**Volume per atom of Cd4HgS5 (Imm2) as a function of biaxial strain in the (001) plane**

At which biaxial strain in the (001) plane does the volume per atom of Cd4HgS5 (Imm2) reach 25.00 Å³, to within 0.02 Å³? Calculations with PBEsol in the unnamed plane-wave code answer this. The available settings are 0, +1, +2 and +3 %, and no others.

The first run, at +3 %, gives 25.12 Å³. So far the result is too high. It is known that stretching a crystal usually gives it more volume. The search therefore moves to +2 %, which gives 25.04 Å³. Right direction, too short a step. At 0 %, further on, the value is 24.83 Å³. The results at 0 % and +2 % bracket the target. At +1 %, between them, the value is 24.94 Å³. No available setting reaches 25.00 Å³ within the tolerance. The target sits between the neighbouring settings +1 % and +2 %, and a straight line between their results meets it at about +1.6 %. The nearer of the two is +2 %, which gives 25.04 Å³.